Sought: a crystal among 10 crystals that contain sulfur with a band gap of 1.107 eV, to within 0.050 eV. Calculations use PBEsol in VASP 6.6.1, one candidate after another.

Earlier calculations give the formation energy of each candidate, as listed below.

| candidate | formation energy (eV/atom) |
|---|---|
| Ti8SeC2S (C222) | −0.535 |
| CdS (P4_2/mnm) | −0.583 |
| MgCd3HgS5 (R3m) | −0.686 |
| KBiS2 (Imma) | −0.692 |
| Ga2Cu2SeS3 (I4/mmm) | −0.312 |
| KLuS2 (R-3m) | −1.882 |
| TiSn3Te2Se2S4 (Cm) | −0.495 |
| Ba2TeS5 (Cmm2) | −1.144 |
| Mg2Pb3SeS4 (Imm2) | −0.824 |
| Re3Sb2S3 (P-62m) | 0.321 |

The choice rests on earlier results for crystals that contain sulfur, in which a higher formation energy mostly comes with a smaller band gap.

Mg2Pb3SeS4 comes first. Its band gap is 0.687 eV. That lies below the target. Choosing a lower formation energy leads to Ba2TeS5, at −1.144 eV/atom, which gives 0.973 eV. Too low, so the search moves to a lower formation energy. KLuS2, at −1.882 eV/atom, gives 2.104 eV. After three runs, the search ends without a match. The results and the search rule point to a formation energy between −1.882 eV/atom and −1.144 eV/atom, and none of the remaining untried candidates lies in that range. The closest was Ba2TeS5, with 0.973 eV.